Using CP2K with PBEsol, we calculate the ionisation energy of one candidate at a time until one of the 8 films that contain lead comes within 0.070 eV of 4.616 eV. Before these calculations, the structures had been relaxed with r2SCAN, which is not the method used for the values here. Earlier calculations provide the band gap for all candidates, listed here.

```
candidate         crystal structure    film  band gap (eV)
TlPbI3(110)                    Cmcm  13.1 Å           2.21
Mg3SnPb2Se6(010)               C2/m  12.4 Å           0.74
Pb6Te5Se(10-10)               P-3m1  11.7 Å           0.46
SnPbTeSe(11-20)                 R3m   6.6 Å           0.48
SnPb2Se3(11-20)               P-3m1   8.6 Å           0.77
CdPb4Te5(110)                  I4/m   7.1 Å           0.89
Ba2SnPbO6(100)                 I4/m   8.9 Å           0.32
LiGaPb2O6(10-10)              P-31m  14.0 Å           0.15
```

Among films that contain lead, a larger band gap has mostly gone with a lower ionisation energy in earlier results. This tells us where to look first.

The first candidate is SnPb2Se3(11-20), and its ionisation energy comes out as 4.451 eV.

Since we are below the target, we move to a smaller band gap. The candidate is Mg3SnPb2Se6(010) (0.74 eV), and it gives 4.286 eV.

Here the rule of thumb fails: Mg3SnPb2Se6(010) takes us further from the target. The band gap alone does not decide the result, but we continue. To bring the result up, we pick a crystal with a smaller band gap, namely Pb6Te5Se(10-10) at 0.46 eV. The calculation gives 4.584 eV.

This crystal meets the target of 4.616 eV within the tolerance, so it is the one we were looking for. The search took three runs.